# Finding the biaxial strain in the (0001) plane that gives WMoS4 (P-6m2) a chosen band gap

At which biaxial strain in the (0001) plane does the band gap of WMoS4 (P-6m2) come to 0.86 eV? The tolerance is 0.01 eV. To answer this, I ran LDA calculations in GPAW. Before these calculations, all structures were relaxed with rev-vdW-DF2. Runs are possible only at the following settings: -0.8, 0, +0.8 and +1.6 %.

The first run, at 0 %, gives 0.84 eV.

This value is too low. One run does not show which way to go. So a second run is made at +0.8 %. It gives 0.79 eV.

The last step went the wrong way. So the next run is at −0.8 %, on the other side. It gives 0.86 eV.

This value is close enough to 0.86 eV. No further runs are needed.